**Tuning the volume per atom of Ta5V2SiC6 (R3m) through the biaxial strain in the (0001) plane**

We search for the biaxial strain in the (0001) plane that gives Ta5V2SiC6 (R3m) a volume per atom of 11.69 Å³ within 0.02 Å³. The volume per atom is calculated with r2SCAN in the unnamed plane-wave code. Only the settings 0, +1, +2 and +3 % are available for calculation.

Starting at 0 %, the result is 11.40 Å³.

The search has so far given a value that is too low. We used the fact that stretching a crystal usually gives it more volume to choose the next setting. That setting is +1 %. The result is 11.55 Å³.

From a straight line through the last two results, the target lies at about +1.9 %. The next run is at +2 % and gives 11.68 Å³.

This is within the tolerance. The search is complete.